Selecting from crystals with the cubic perovskite structure by Debye temperature

A Debye temperature of 414.48 K, within 10.00 K, is sought among 13 crystals with the cubic perovskite structure, calculating the candidates one by one with SevenNet-0 in SevenNet 0.13.0.

For each candidate the volume per atom is known from earlier calculations and appears in the following table.

| candidate | volume per atom (Å³) |
|---|---|
| KCdF3 | 17.92 |
| CsCdF3 | 19.06 |
| KPdF3 | 16.04 |
| TaHgO3 | 13.05 |
| KMnF3 | 15.50 |
| KFeF3 | 14.56 |
| CaNbO3 | 13.27 |
| AlInO3 | 10.25 |
| NaAgF3 | 16.41 |
| RbMnH3 | 12.69 |
| BaTaO3 | 14.18 |
| CsGaCl3 | 28.44 |
| CaSnO3 | 13.45 |

The choice is guided by earlier results for crystals with the cubic perovskite structure, in which the Debye temperature is mostly lower where the volume per atom is larger.

First, CsCdF3 is calculated, giving 262.36 K.

The result is too low, which points to a smaller volume per atom. The next candidate is therefore CaNbO3, with a volume per atom of 13.27 Å³, and it gives 499.50 K.

A straight line through the two latest results suggests a volume per atom near 15.35 Å³. The remaining crystal closest to it is KMnF3 (15.50 Å³), with a result of 381.61 K.

A straight line through the last two results puts the target at a volume per atom of about 14.88 Å³. Of the crystals left, KFeF3 comes nearest, at 14.56 Å³, and gives 302.62 K.

For KFeF3, the result departs from the target despite the rule of thumb. The volume per atom is evidently not the only factor, and the search proceeds. Since the result is too low, CaSnO3 is taken next, with its smaller volume per atom of 13.45 Å³. It gives 569.54 K.

A linear estimate from the last two results places the target near a volume per atom of 14.09 Å³. The closest remaining candidate is BaTaO3 (14.18 Å³), which gives 414.91 K.

With this value inside the tolerance, the search is complete after six runs.